## Finding a target density among crystals that contain bismuth

We search 13 crystals that contain bismuth for a density of 5.73 g/cm³ within 0.20 g/cm³, running MACE-MPA-0 in MACE 0.3.16 on one candidate after another. The table below lists the known mean atomic mass of each candidate.

| candidate | structure | mean atomic mass (u) |
|---|---|---|
| Ba2BiAsO6 | Fm-3m | 65.5 |
| YV2BiO8 | I-4 | 44.0 |
| TaBiO4 | I4_1/amd | 75.7 |
| CuBiTeO | P4/nmm | 104.0 |
| BaSrBiSb5 | P4/mmm | 130.3 |
| NbBiO4 | Cmmm | 61.0 |
| Al3BiO6 | Cm | 38.6 |
| Ba3BiN | P6_3/mmc | 127.0 |
| Hf3Ru3BiAs2 | P3 | 133.1 |
| Nb2Cd3Bi4 | P-43m | 151.0 |
| LaPtBi | half-Heusler | 181.0 |
| La2AlBiO6 | C2/m | 61.0 |
| AuBi2Sb2 | Aea2 | 171.7 |

Within crystals that contain bismuth, a higher mean atomic mass mostly means a higher density, as earlier results show. This trend steers the selection.

First, BaSrBiSb5 yields 6.96 g/cm³. Above target. Next comes CuBiTeO, with a lower mean atomic mass (104.0 u), and the result is 8.62 g/cm³. Contrary to the guiding rule, CuBiTeO lands further from the target. The mean atomic mass does not decide the outcome alone, and we go on. To bring the value down, we pick a crystal with a lower mean atomic mass, Al3BiO6 at 38.6 u. It gives 5.29 g/cm³. The linear estimate from the last two results points to a mean atomic mass near 47.2 u. We take YV2BiO8 (44.0 u), the nearest of those left, and get 5.71 g/cm³. This crystal fits the target of 5.73 g/cm³, and the search stops here.